The electron affinity of sheets that contain oxygen and selection of a candidate with the target value

For a set of 10 sheets that contain oxygen, a candidate with an electron affinity of 2.55 eV, within 0.10 eV, was sought. The calculations were performed with Quantum ESPRESSO and PBE, one candidate at a time.

Below, the band gap known from earlier calculations is tabulated for each of the candidates.

| candidate | band gap (eV) |
|---|---|
| BrO3 | 0.904 |
| CaZnH4O4 | 2.901 |
| ZnO | 0.728 |
| SnPbO2 | 2.429 |
| CaHgH4O4 | 1.861 |
| GeSn3O4 | 2.531 |
| AgPb4ClO4 | 2.878 |
| CaCdH4O4 | 2.861 |
| CrBrO | 0.490 |
| GePbO2 | 2.404 |

Earlier results for sheets that contain oxygen show that those with a larger band gap mostly have a smaller electron affinity. This trend was used to guide the choice of candidates. The search was started with GePbO2, giving 2.20 eV. A crystal with a smaller band gap was required, since the result was too low. For CaHgH4O4, with 1.861 eV, the calculation yielded 2.51 eV. This crystal matches the target of 2.55 eV within the tolerance and was accordingly taken as the result of the search.